We want to find the biaxial strain in the (010) plane at which WSnO5 (Amm2) has an in-plane stress of -8.0 GPa, allowing a tolerance of 0.8 GPa. The calculations use PBEsol in SIESTA. The available settings for this search are -2, -1, +1 and +2 %, so the answer has to be taken from these alone.

We begin at -1 %, which yields -4.1 GPa.
With the value too high, the choice of the next setting follows from the fact that more stretching needs more tensile stress. Accordingly, -2 % is tried next, and it yields -8.4 GPa.
This is within the tolerance of the target, so the search ends here.
Between the runs, the interpolated setting for exactly -8.0 GPa is about -1.91 %.